## Selecting among crystals that contain nickel by longitudinal speed of sound

Among 16 crystals that contain nickel, the one with a longitudinal speed of sound of 6.25 km/s, within 0.07 km/s, was sought by calculating one candidate after another with PBE in VASP. Each candidate's mean atomic mass, available before the search, appears in the table below.

| candidate | structure | mean atomic mass (u) |
|---|---|---|
| NiAs2 | fluorite | 69.51 |
| NiAg3 | Cu3Au type | 95.58 |
| Fe5Ni | Cmmm | 56.32 |
| TaNi2Ru | P4/mmm | 99.85 |
| BeAl2Ni3 | P-3m1 | 39.84 |
| MnAlNiPd | P4mm | 61.76 |
| Ni2RuSi6 | I4/mmm | 43.00 |
| Al5Ni3Cu2 | P4/mmm | 43.81 |
| ZnAl3FeNi3 | P4mm | 47.28 |
| NiPtRu2 | P4mm | 113.98 |
| Be2AlNi3 | P-3m1 | 36.85 |
| CaNi2 | cubic Laves | 52.49 |
| NiPd3 | Cu3Au type | 94.49 |
| Ni2Pd | CdI2 type | 74.60 |
| AlNi3 | Cu3Au type | 50.77 |
| Ni3P2Cl2 | C2/m | 44.13 |

Since earlier results for crystals that contain nickel mostly pair a higher mean atomic mass with a lower longitudinal speed of sound, candidates were chosen with this in mind.

Starting with NiAg3, the calculation yields 3.86 km/s.

Being too low, the result leads to Be2AlNi3, a candidate with a lower mean atomic mass of 36.85 u. Its calculation gives 6.22 km/s.

That matches 6.25 km/s within the tolerance, so this crystal is the one being looked for.